Calculations with PBE in VASP were used to find the biaxial strain in the (001) plane that brings the mean nearest-neighbour distance of HfCo2Si2 (I4/mmm) to 2.323 Å within 0.002 Å. Within this data set, the setting takes the values -4.5, -3, -1.5 and 0 % only.

The search starts at 0 %, with a result of 2.366 Å.

Because stretching a crystal usually moves its atoms apart and the present value is too high, setting −3 % was taken next. It gave 2.337 Å.

Drawing a straight line through the last two points places the target at about −4.4 %. The run at −4.5 %, the nearest available setting, gives 2.324 Å.

This meets the target within the tolerance, so the search terminates.